For Co2NF (R3m), the biaxial strain in the (0001) plane is changed until the volume per atom is 10.835 Å³, within 0.007 Å³. All runs are done with PBEsol in GPAW 26.7.0. Only the values -0.5, 0, +0.5 and +1 % can be sampled in the calculations.

The starting point is 0 %. It gives 10.815 Å³. The value is too low at this point. We moved to +1 %, since stretching a crystal usually gives it more volume. The new value is 10.890 Å³. A linear estimate from the last two runs puts the target near +0.27 %. The closest setting is +0.5 %. It gives 10.852 Å³. The results for 0 % and +0.5 % lie on either side of the target of 10.835 Å³. These settings are neighbours. Neither is within the tolerance, so no setting fits. The nearest result is 10.852 Å³, from +0.5 %. Between the two, a straight line reaches the target at about +0.27 %.